This page records a search for the share of Cs replaced by Rb at which the volume per atom of CsPbBr3 (Pnma) comes to 37.21 Å³, with a tolerance of 0.10 Å³. All runs use r2SCAN in the unnamed plane-wave code. The set of possible runs is fixed: 0, 25, 50, 75 and 100 %.

The first run, at 100 %, gives 36.06 Å³. With the first run at the end of the available range and its result too low, the search can only move one way. Next is 75 %, which gives 36.67 Å³. The linear estimate based on the last two results is about 53 %, so the next run is at 50 %, the nearest available setting. It gives 37.25 Å³. That is within the tolerance, and the search is complete.